**The effective electron mass of crystals that contain tellurium: finding a suitable crystal**

Among 9 crystals that contain tellurium, we seek one whose effective electron mass is 0.177 mₑ, to within 0.020 mₑ. Each candidate is calculated in turn with r2SCAN+rVV10, using VASP. The geometries were not optimized anew: they had been relaxed beforehand with r2SCAN+D3(BJ).

The table below lists the band gap of the candidates, as obtained in earlier calculations.

| candidate | band gap (eV) |
|---|---|
| Mo3TeSeS4 (Cm) | 0.92 |
| TeH2O4 (P2_12_12_1) | 2.27 |
| Bi4Sb4TeSe5S6 (Pm) | 0.33 |
| Bi2Sb2TeSe2S3 (Pm) | 0.53 |
| As2Te3 (Pnma) | 0.31 |
| Bi4Sb4Te5SeS6 (Pm) | 0.65 |
| Mo2TeSe3 (Imm2) | 0.86 |
| CrGeTe3 (R-3) | 0.53 |
| In2TeSe (Cm) | 0.67 |

Since earlier results for crystals that contain tellurium show that a larger band gap mostly accompanies a larger effective electron mass, we let the band gap guide the choice. We begin with Bi4Sb4TeSe5S6, for which the calculation gives 0.202 mₑ. The result exceeds the target. We therefore turn to As2Te3, whose band gap is smaller at 0.31 eV, and obtain 0.172 mₑ. This crystal is therefore the one sought, and the search ends here.